### Searching among crystals of three elements for a crystal with a given Young's modulus

I want to find, among 10 crystals of three elements, one with a Young's modulus of 89.0 GPa within 6.0 GPa. Each candidate is calculated separately with PET-MAD-S 1.6+D3(BJ) in UPET 0.3.1.

The table below shows the volume per atom for every candidate, taken from earlier calculations.

```
candidate	structure	volume per atom (Å³)
Ru2SiGe	P2_1	13.5
TiSnS4	I-4	25.7
Al2InAs3	I-4m2	24.3
LiBiF4	R-3m	13.4
Mg2SeS	P-4m2	24.1
AlGa4N5	R3m	11.1
GaInAs2	R3m	25.3
Na4SeS	Pmmn	23.7
Ca4SeS3	Pm-3m	23.5
CdHgCl4	C2/m	25.2
```

In earlier results for crystals of three elements, the Young's modulus is mostly lower when the volume per atom is larger. This tells me which candidate to try.

My first choice is Ru2SiGe, which gives 188.8 GPa. Too high. I move to a larger volume per atom and choose Ca4SeS3 (23.5 Å³), which gives 97.7 GPa. I draw a straight line through the last two results. It meets the target at a volume per atom near 24.5 Å³, so I take Al2InAs3, with 24.3 Å³, and get 88.3 GPa. With this I have found the crystal for the target of 89.0 GPa after three runs.